I searched for the biaxial strain in the (100) plane that gave Ta2O5 (Cmmm) a mean nearest-neighbour distance of 1.9411 Å within 0.0010 Å, calculating each setting with r2SCAN in the unnamed plane-wave code. Runs were possible at 0, +1.2, +2.4 and +3.6 % and at no other settings.

I started at 0 %, which gave 1.9329 Å. Since stretching a crystal usually moves its atoms apart and the current value was too low, the next run went to +2.4 %. That run gave 1.9489 Å. Drawing a straight line through the last two results put the target at roughly +1.2 %, so I ran the closest available setting, +1.2 %. It gave 1.9410 Å. The result was within the tolerance, which ended the search after three runs.